**Pressure as a control parameter for the lattice parameter c of Mg3H4Se5 (P-3m1)**

Calculations with PBE+D3(BJ) in GPAW are used to locate the pressure at which Mg3H4Se5 (P-3m1) has a lattice parameter c of 14.200 Å, within 0.040 Å. Calculations are available only at 0, 2, 4 and 6 GPa.

Beginning at 2 GPa, the calculation returns 14.600 Å. So far the value is too high. It is known that pressure usually shortens the lattice parameters. The next run accordingly used 4 GPa and obtained 14.308 Å. The result approached the target but did not reach it. A further step to 6 GPa gives 14.096 Å. No available setting meets the tolerance. The results for 4 GPa and 6 GPa, which are neighbours, bracket the target of 14.200 Å without reaching it. Of the two, 6 GPa comes closest at 14.096 Å. Linear interpolation places the target at about 5.0 GPa.